## Screening crystals that contain gallium by band gap

The task is to find which of 10 crystals that contain gallium has a band gap of 3.27 eV, within 0.10 eV. The band gap is calculated for one candidate at a time with PBEsol in PySCF. Before these calculations, the structures had been relaxed with r2SCAN. For every candidate, the mean atomic mass is known beforehand and given below.

| candidate | structure | mean atomic mass (u) |
|---|---|---|
| Ga4BiP3 | P-43m | 72.60 |
| AlGa5As2N4 | P3m1 | 48.46 |
| Ga4AsP3 | P-43m | 55.84 |
| GaAl3N4 | P-43m | 25.84 |
| Ga4SbP3 | P-43m | 61.70 |
| Al4GaAs5 | Cm | 55.23 |
| GaBN2 | P-4m2 | 27.14 |
| GaIrRe6 | P4/mmm | 172.40 |
| MnGa2 | P4/mmm | 64.79 |
| Ga5SbAs2N4 | P3m1 | 56.35 |

For crystals that contain gallium, earlier results suggest that the band gap is mostly smaller when the mean atomic mass is higher. The choice of candidates follows this trend.

We start with GaIrRe6, which gives 0.00 eV.

The target lies above this result, so the search continues with MnGa2, which has a lower mean atomic mass of 64.79 u. It yields 0.00 eV.

Too low, so we choose a lower mean atomic mass. The next candidate is GaBN2 (27.14 u), which gives 3.05 eV.

That is too low, so the next candidate has a lower mean atomic mass: GaAl3N4, with 25.84 u. It gives 3.33 eV.

This crystal therefore meets the target of 3.27 eV, and the search is complete after four runs.